We searched 8 crystals of space group P-43m for one with a minimum direct gap of 3.593 eV (within 0.080 eV). Candidates were calculated one after another with PBE0 in PySCF. We did not relax the structures again. They had been relaxed earlier with PBE.

We used the known mean atomic mass of the candidates, listed here.

```
candidate  mean atomic mass (u)
InB3P4                     33.9
B4PN3                      14.5
AlB3P4                     22.9
Si7Sn                      39.4
Si3As4                     54.8
GaB3P4                     28.3
Sn3As4                     93.7
InB3N4                     25.4
```

Earlier results for crystals of space group P-43m showed that those with a higher mean atomic mass mostly have a smaller minimum direct gap. This guided the choice of candidates. We started with Si7Sn, which gave 1.542 eV. Since the result was too low, we chose AlB3P4, with a lower mean atomic mass (22.9 u). Its result was 2.589 eV. The result fell short of the target, so we went to B4PN3, whose mean atomic mass of 14.5 u is lower. It gave 3.613 eV. This was the crystal we were looking for, so the search ended after three runs.